## Matching a set ionisation energy among films that contain aluminium

Using revPBE in Quantum ESPRESSO, candidates from 10 films that contain aluminium are calculated one after another until one has an ionisation energy of 4.95 eV, within 0.09 eV. The geometries come from an earlier relaxation with PBE.

The table lists the band gap of every candidate, taken from earlier calculations.

| candidate | crystal structure | film | band gap (eV) |
|---|---|---|---|
| AlBSbAs(11-20) | R3m | 7.8 Å | 0.7 |
| ScAlGa2O6(100) | – | 12 Å, Sc at the surface | 3.4 |
| AlGa2SbP2(010) | – | 12 Å, Sb at the surface | 0.2 |
| AlP(110) | – | 8 Å, P at the surface | 1.5 |
| Al2SbP(110) | – | 8 Å, Sb at the surface | 0.2 |
| Al2PN(11-20) | P3m1 | 7.0 Å | 1.6 |
| AlGa2P3(010) | – | 12 Å, P at the surface | 1.3 |
| AlGa2InO6(100) | – | 12 Å, In at the surface | 2.4 |
| AlGaO3(100) | – | 12 Å, Al at the surface | 3.1 |
| AlBN2(11-20) | R3m | 8.6 Å | 2.5 |

The choice is guided by earlier results for films that contain aluminium: where the band gap is larger, the ionisation energy is mostly higher as well. For ScAlGa2O6(100), the first candidate, the result is 6.38 eV. Too high, so next is Al2PN(11-20), with its smaller band gap (1.6 eV). It comes out at 5.25 eV. Joining the last two results by a straight line points to a band gap of about 1.1 eV. Among the rest, AlGa2P3(010), at 1.3 eV, is closest. Its result is 5.44 eV. The result for AlGa2P3(010) moved away from the target, against the rule of thumb. Band gap is not all that counts. The search goes on. To bring the result down, a crystal with a smaller band gap is chosen, namely AlBSbAs(11-20) at 0.7 eV, and it yields 4.89 eV. This crystal is the one looked for, found after four runs.